### Searching crystals that contain lutetium for a chosen elastic constant C44

Here are 12 crystals that contain lutetium. We want one whose elastic constant C44 comes to 37 GPa, within 3 GPa. Candidates are calculated one after another with SevenNet-0 in SevenNet 0.13.0.

Each candidate's formation energy is already known from past calculations. The table gathers them in one place.

```
candidate,structure,formation energy (eV/atom)
LuAsS4,I4_1/amd,-0.7466
Lu3ZrS4,Pm-3m,-1.7363
La3LuO6,R-3,-3.5466
LuMn2AlAs,I4mm,-0.4831
LuMnCoSi2,I-4m2,-0.7319
LuTaS4,P-4m2,-1.1864
LuAl2GaO6,R3,-2.8665
LuPtBi,P4_2/mmc,-0.8306
LuAl2BiO6,P4/mmm,-2.6081
LuScO3,P3m1,-3.5489
LuSc2AlO6,P-6m2,-3.3451
LuYO2F2,R3m,-3.8872
```

The choice of candidates draws on a trend seen in crystals that contain lutetium. There, a higher formation energy mostly goes with a lower elastic constant C44.

The search opens with LuMnCoSi2. Its elastic constant C44 is 61 GPa.

The result is too high. The next pick is LuMn2AlAs, with a higher formation energy of -0.4831 eV/atom. It returns 35 GPa.

It lies within the tolerance, so this is the crystal that was sought. The search took two runs.